## Data for sheets that contain arsenic: locating a given electron affinity

This section records a search among 8 sheets that contain arsenic for one with an electron affinity of 3.833 eV, with a tolerance of 0.020 eV. Candidates are calculated one after another with PBE using GPAW. All crystal structures were relaxed beforehand with PBEsol.

The following table lists the band gap of the candidates, drawn from calculations carried out earlier.

| candidate | band gap (eV) |
|---|---|
| As4SeS5 | 1.839 |
| As2Te3 | 0.776 |
| As2Se2S | 1.520 |
| In2SbAsTe3Se3 | 0.462 |
| As2S3 | 1.974 |
| Sb2As2Te3S3 | 0.314 |
| SbAsTe2S | 0.491 |
| As2Te2Se | 0.852 |

For sheets that contain arsenic, previous results indicate that the band gap and the electron affinity tend to move in opposite directions, a larger band gap mostly accompanying a smaller electron affinity. The next candidate is chosen with this in mind. The first candidate is Sb2As2Te3S3, with an electron affinity of 4.281 eV. The result is above the target, which points to a crystal with a larger band gap. As2Te2Se, whose band gap is 0.852 eV, gives 3.825 eV. This is the crystal sought, as its value is close enough to 3.833 eV.